The aim is to find the pressure at which W2Mo2Se5S3 (P3m1) has a change in volume per atom of -2.78 % (tolerance 0.30 %). Calculations were run with LDA in SIESTA 5.4.2. The available settings are limited to 2, 4, 6 and 8 GPa.

A first calculation at 8 GPa returns -8.76 %. An undershoot at the very first run, which used the outermost setting, leaves a single direction open. Moving one step in that direction, to 6 GPa, gives -7.13 %.

Drawing a straight line through the last two results puts the target near 0.7 GPa. At 2 GPa, the nearest setting available, the value is -2.97 %. The value is accepted, being within the tolerance, and the search ends.